Target: a net spin moment per atom of 0.362 μB, within 0.040 μB, among 13 crystals that contain magnesium. Candidates are computed one by one using LDA in SIESTA 5.4.2. Earlier calculations give the mean nearest-neighbour distance of each candidate:

| candidate | mean nearest-neighbour distance (Å) |
|---|---|
| MgCrO2 (R-3m) | 2.059 |
| MgCd3Cu2O6 (P31m) | 1.990 |
| MgNiO2 (R-3m) | 2.064 |
| MgCoO2 (R-3m) | 2.064 |
| MgCr2S4 (spinel) | 2.372 |
| MgCd2NiO4 (P3m1) | 2.005 |
| MgZn2CuO4 (P3m1) | 1.935 |
| MgCo3O4 (P4/mmm) | 2.039 |
| MgMnTe2 (P3m1) | 2.696 |
| MgMnO2 (R-3m) | 2.122 |
| MgCrPBr (Pmm2) | 2.412 |
| MgCrPCl (R3m) | 2.479 |
| MgMnTeSe (Pmm2) | 2.571 |

The choice is guided by earlier results for crystals that contain magnesium: where the mean nearest-neighbour distance is larger, the net spin moment per atom is mostly larger.

1. We start with MgCo3O4, which gives 0.891 μB.
2. Too high. Next is MgZn2CuO4, with the smaller mean nearest-neighbour distance of 1.935 Å, giving 0.000 μB.
3. A straight line through the last two results puts the target at a mean nearest-neighbour distance of about 1.977 Å. Closest among those left is MgCd3Cu2O6 (1.990 Å), which gives 0.154 μB.
4. Below the target, hence MgCd2NiO4 next, whose mean nearest-neighbour distance of 2.005 Å is larger. Result: 0.245 μB.

No untried candidate has a mean nearest-neighbour distance between 2.005 Å and 2.039 Å, the range indicated by the results and the search rule. The search therefore ends after four runs without a match, with MgCd2NiO4 closest at 0.245 μB.